The goal is a mean nearest-neighbour distance of 2.9243 Å for Ag (fcc), within 0.0006 Å. The setting varied is the strain along [110] under uniaxial stress. Calculations use PBE in VASP. Only the settings 0, +1.2, +2.4 and +3.6 % are available for runs.

A first calculation is made at 0 %. It returns 2.9326 Å.

An extreme setting was used first. Its result is too high. This leaves the settings on one side only. The workflow selects +1.2 % from them and obtains 2.9284 Å.

The last two results define a straight line. This line meets the target at about +2.4 %. The next run uses the nearest setting, +2.4 %, and gives 2.9246 Å.

The target of 2.9243 Å is reached within the tolerance. The search stops after three runs.